We search 13 crystals of four elements for one with a density of 4.1 g/cm³, within 0.3 g/cm³, computing candidates one by one with PBEsol in VASP 6.6.1. Below, every candidate appears with its known mean atomic mass.

```
candidate   structure  mean atomic mass (u)
CaZrNi2Sb2        R3m                    82
La2VNiO6       P4/mmm                    48
TiW2CN2            Cm                    76
La2TiInO6      P4/mmm                    54
Li4CdGeO4        C2/m                    28
CoPdSi2Ge2       R-3m                    61
ZrV2SnH2         Pmm2                    52
Ta3Nb3CN5        P4mm                    75
AgCNO             R3m                    37
Ba2ZrVO6       P4/mmm                    51
Al7GaAs6P2       Imm2                    48
Ag2HgSnTe4       Pmm2                   131
YAl2Ga5O12         R3                    34
```

The choice is guided by earlier results for crystals of four elements: where the mean atomic mass is higher, the density is mostly higher as well. We start with CoPdSi2Ge2, which gives 6.8 g/cm³. Above target, so we choose a lower mean atomic mass. YAl2Ga5O12 (34 u) gives 5.7 g/cm³. With the result too high, we turn to Li4CdGeO4, which has a lower mean atomic mass (28 u). Result: 4.3 g/cm³. This crystal is the one sought, so the search ends after three runs.